### Finding the biaxial strain in the (100) plane that gives Ba2YCu5S6 (C2/m) the wanted volume per atom

At what biaxial strain in the (100) plane does the volume per atom of Ba2YCu5S6 (C2/m) come to 20.392 Å³, to within 0.040 Å³? I looked for it with MACE-MPA-0, run in MACE. At the moment the only settings I can compute are -1.5, -0.75, 0, +0.75 and +1.5 %.

Starting at 0 %, I got 20.730 Å³.

Right now the value is too high. Since stretching a crystal usually gives it more volume, I moved to -1.5 %. The value there is 20.366 Å³.

That result meets the target within the tolerance. No further runs are needed.